The volume per atom of Ga2CuAgSe4 (I-4) is to be brought to 23.57 Å³, within 0.01 Å³, by choosing the biaxial strain in the (100) plane. The calculations use VASP 6.6.1 with HSE06. Calculations can be done at -0.5, 0, +0.5 and +1 % and at no other setting.

The first value, obtained at +0.5 %, is 23.71 Å³. It is known that stretching a crystal usually gives it more volume. With the current value too high, the search continues at −0.5 %, which yields 23.52 Å³. The target is bracketed by the runs at −0.5 % and +0.5 %. A run at 0 %, in between, gives 23.57 Å³. This agrees with 23.57 Å³ to within the tolerance, and the search is complete.